Task: among 9 crystals of space group R32, find one with an elastic constant C11 of 88 GPa, within 10 GPa. Each candidate is calculated in turn with PET-OMat-S in UPET. Each candidate has a known volume per atom from earlier calculations. See the table.

```
candidate,volume per atom (Å³)
Mn3Au3O8,13.34
Mn2FeTe3,21.59
TaW2N3,10.59
Nb3P2C,14.81
Mn3Fe8Co,10.28
Hf3Ga2W3,17.72
GeO2,19.37
Ag3Au2Bi,19.97
SiO2,16.40
```

Earlier results for crystals of space group R32 help here. In these, the elastic constant C11 is mostly lower when the volume per atom is larger. We begin with TaW2N3 and get 605 GPa. Too high. Next is Ag3Au2Bi, whose volume per atom is larger (19.97 Å³). The result is 97 GPa. So this is the crystal we wanted. It meets 88 GPa.